**Exercise: adjusting the biaxial strain in its plane to set the mean nearest-neighbour distance of TiS2 (single layer)**

The task is to find the biaxial strain in its plane at which TiS2 (single layer) has a mean nearest-neighbour distance of 2.435 Å, within 0.001 Å. The calculations are carried out with SevenNet-l3i5 in SevenNet 0.13.0. Calculations are possible at 0, +1, +2 and +3 %, but not at any setting in between.

A first run at 0 % yields 2.429 Å. The value so far is too low. Since stretching a crystal usually moves its atoms apart, the next setting should be +1 %, which gives 2.436 Å. That is within the tolerance, so the search finishes after two runs. An interpolation between the runs suggests that the value would be exactly 2.435 Å at roughly +0.86 %.